At what biaxial strain in the (001) plane does NiPtW2 (Pmmm) have a volume per atom of 14.43 Å³, to within 0.01 Å³? I find out with calculations in VASP 6.6.1, using PBEsol. Calculations can be done at 0, +0.5, +1 and +1.5 % and at no other settings.

The run at 0 % comes first and gives 14.13 Å³. The value so far is too low. Since stretching a crystal usually gives it more volume, I move to +0.5 %, which gives 14.23 Å³. A straight line through the last two runs reaches the target at about +1.50 %. The nearest setting available is +1.5 %, which gives 14.43 Å³. This meets the target of 14.43 Å³ within the tolerance, so no further run is needed.